Target: electron affinity of 0.74 eV, within 0.10 eV, among 11 single layers. Method LDA, program SIESTA, one candidate per run.

For reference, the band gap of each candidate, known from previous calculations, is tabulated here.

```
candidate  band gap (eV)
RbI                  4.3
LiHO                 4.7
CuBr                 2.0
MgI2                 3.6
CdH2O2               2.4
GeAs                 1.5
Al4Te2SeS            1.6
CuCl                 1.8
CuI                  2.5
GeSnSe4              0.2
LiBiCl4              2.7
```

The selection was guided by earlier results for single layers, according to which those with a larger band gap mostly have a smaller electron affinity.

1. First run, CuCl: electron affinity 3.83 eV.
2. This is too high, so a crystal with a larger band gap is taken next: RbI, with 4.3 eV. It gives 1.32 eV.
3. Since the result is too high, LiHO follows, its band gap being larger at 4.7 eV. It gives 0.69 eV.

With this result the search ends, since this crystal is the one being looked for.